## Looking through crystals that contain nitrogen for a set value of density

Among 9 crystals that contain nitrogen, we look for one with a density of 5.0 g/cm³, to within 0.3 g/cm³. Each candidate is calculated in turn, with PBE in VASP.

The mean atomic mass is already known for every candidate, as listed below.

```json
[
  {"candidate": "Al2N", "structure": "P-3m1", "mean atomic mass (u)": 22.66},
  {"candidate": "BiN", "structure": "P6/mmm", "mean atomic mass (u)": 111.49},
  {"candidate": "B4As3N", "structure": "I-42m", "mean atomic mass (u)": 35.25},
  {"candidate": "ScAl4N", "structure": "Amm2", "mean atomic mass (u)": 27.82},
  {"candidate": "Lu2AsN", "structure": "P4/mmm", "mean atomic mass (u)": 109.72},
  {"candidate": "W4N", "structure": "P-4m2", "mean atomic mass (u)": 149.87},
  {"candidate": "GeSn2N2", "structure": "P-3m1", "mean atomic mass (u)": 67.61},
  {"candidate": "CrAl3N4", "structure": "P-43m", "mean atomic mass (u)": 23.62},
  {"candidate": "LiPr3N2", "structure": "I4/mmm", "mean atomic mass (u)": 76.28}
]
```

For crystals that contain nitrogen, earlier results suggest a simple rule: a higher mean atomic mass mostly means a higher density. We follow it here.

We begin with Al2N, which gives 2.8 g/cm³.

Since the result is below the target, we pick B4As3N, with a higher mean atomic mass of 35.25 u. Result: 5.1 g/cm³.

This is the crystal we were looking for, found after two runs.